### Tuning the lattice parameter b of WMoTe4 (single layer) by share of Te replaced by S

The question is which share of Te replaced by S gives WMoTe4 (single layer) a lattice parameter b of 5.6777 Å, allowing a deviation of 0.0300 Å. I answer it with VASP 6.6.1, at the PBEsol level. The available settings are limited to 0, 25, 50, 75 and 100 %. No other settings can be run.

At 0 % the result is 6.2631 Å. The first run used a setting at one end of the available range, and its result was too high. Only the settings on one side of it are left, so I run 50 % next. It gives 6.2127 Å. The change was in the right direction but too small, so I take 75 % next and obtain 5.8988 Å. A straight line through the last two runs reaches the target at about 93 %. The nearest setting available is 100 %, which gives 5.6585 Å. This is within the tolerance, so I stop here.